Using HSE06 in the unnamed code, we determine at which biaxial strain in the (010) plane the in-plane stress of Cu2GeSe3 (Imm2) comes to 1.2 GPa, within 0.1 GPa. Calculations are available only at the following settings: -1, -0.5, +0.5 and +1 %.

A first calculation at −1 % yields −1.2 GPa. Because more stretching needs more tensile stress, a result that is too low tells us which side to search on. The next run uses −0.5 % and gives −0.6 GPa.

Drawing a straight line through the last two points gives about +1.00 % for the target. The nearest setting we can use is +1 %. It gives 1.2 GPa. This is within the tolerance, so the search ends here.